Finding the pressure that gives Lu2Ge2O5 (P-3m1) the desired minimum direct gap

At which pressure does the minimum direct gap of Lu2Ge2O5 (P-3m1) come to 0.822 eV, within 0.020 eV? The question was answered with PBE calculations carried out in the unnamed plane-wave code. Runs are available at 0, 3, 6, 9 and 12 GPa and at no other settings, which means the setting in question can only be one of these.

The initial run is made at 0 GPa and gives 0.999 eV. With the first run placed at an extreme setting and its result too high, the remaining choices all lay on one side of it. The search therefore continued with 3 GPa, and the result there was 0.834 eV. The result is within the tolerance of the target, which concludes the search.